The search looks among 12 films that contain cobalt for one with a density of states near the Fermi level of 0.78 states/eV per atom, within 0.02 states/eV per atom. Each candidate is calculated in turn with r2SCAN in the unnamed code.

The mean nearest-neighbour distance of every candidate is known from earlier calculations. It is listed in the following table.

| candidate | crystal structure | film | mean nearest-neighbour distance (Å) |
|---|---|---|---|
| CoIrSiGe(100) | P2_1 | 13.8 Å | 2.3122 |
| Co2Sn3Bi(101) | – | 8 Å, Bi at the surface | 2.6016 |
| Co3Ni5Ru2Si20(11-20) | – | 9 Å, Ru at the surface | 2.3001 |
| Al5CoRu4(110) | P4/mmm | 4.2 Å | 2.5020 |
| TiCoMo(010) | Ima2 | 8.8 Å | 2.4446 |
| Co3Rh(311) | Cu3Au type | 4.3 Å | 2.3919 |
| CoNiSi3Ge(11-20) | – | 8 Å, Co at the surface | 2.3207 |
| La2GaCo2Si(100) | – | 8 Å, Ga at the surface | 2.4562 |
| CoNiGe2(010) | Pmn2_1 | 16.0 Å | 2.3260 |
| Zr3MnCo2B3C3(100) | – | 10 Å, Mn at the surface | 1.8106 |
| Al2In2CoAu(11-20) | R-3m | 6.3 Å | 2.4866 |
| Co3Ir2(0001) | – | 10 Å, Ir at the surface | 2.4518 |

For films that contain cobalt, earlier results link a larger mean nearest-neighbour distance with a higher density of states near the Fermi level in most cases. The choice of the next candidate followed this rule.

1. The first calculation, for Zr3MnCo2B3C3(100), gives 0.42 states/eV per atom.
2. The result is below the target. So the next candidate has a larger mean nearest-neighbour distance: CoIrSiGe(100), at 2.3122 Å. It gives 0.60 states/eV per atom.
3. The result is too low. The next crystal, La2GaCo2Si(100), has a larger mean nearest-neighbour distance of 2.4562 Å. It yields 0.77 states/eV per atom.

This is the crystal that was looked for. No further crystals were checked.